We look for a crystal among 11 crystals of space group Cmm2 with a shear modulus of 91 GPa. A deviation of up to 3 GPa is accepted. Each candidate is calculated separately with SevenNet 0.13.0 at the SevenNet-0 level.

For each candidate, the volume per atom is known from earlier calculations. The table lists these values.

| candidate | volume per atom (Å³) |
|---|---|
| Ta2NbVO8 | 12.07 |
| ZnCd3Te2Se2 | 31.29 |
| TiIr2RuO8 | 10.93 |
| TiSiSn2O8 | 10.90 |
| TaVRu2O8 | 11.15 |
| ZrGeSn2O8 | 12.04 |
| HfSiSn2O8 | 11.37 |
| Si5Sn2C | 20.46 |
| Co13Rh3 | 11.39 |
| Ga3InSb2As2 | 28.29 |
| Si5GeSn2 | 23.89 |

Among crystals of space group Cmm2, a larger volume per atom mostly goes with a lower shear modulus. This comes from earlier results. It helps us pick the next candidate.

1. For ZnCd3Te2Se2, the first candidate, we get 12 GPa.
2. This is too low. So we pick a crystal with a smaller volume per atom: Ta2NbVO8, at 12.07 Å³. It gives 62 GPa.
3. Too low. We move to a smaller volume per atom and try TiSiSn2O8 (10.90 Å³). The result is 102 GPa.
4. Since the value is too high, we look for a larger volume per atom. ZrGeSn2O8 has 12.04 Å³. It gives 89 GPa.

This crystal meets the target of 91 GPa within the tolerance. We stop here, after four runs.